The aim is to find which of 11 crystals of four elements has a Young's modulus of 181 GPa, within 4 GPa. The Young's modulus is calculated with PBEsol in CP2K, one candidate at a time.

The mean nearest-neighbour distance of each candidate is known from earlier calculations:

```
candidate,structure,mean nearest-neighbour distance (Å)
LiTa2AgO6,R3,1.99
Al2InAsP2,I-4m2,2.44
TaNbPC,P-6m2,2.31
AlInBiP,R3m,2.52
Li2AlInTe4,I-4,2.69
Cd4TeSe2S,P3m1,2.63
SiGeSe2S2,C2,2.22
SrAlSnH,P3m1,2.21
LiCdAuSn,F-43m,2.92
AlGaIn2Sb4,P3m1,2.74
InTlSeS,R3m,2.82
```

In crystals of four elements, earlier results link a larger mean nearest-neighbour distance mostly to a lower Young's modulus. This trend guides which candidate comes next.

The search begins with LiCdAuSn, at 26 GPa. The result is too low. Next is LiTa2AgO6, whose mean nearest-neighbour distance is smaller (1.99 Å), giving 183 GPa. This lies within tolerance, so this crystal is the one sought.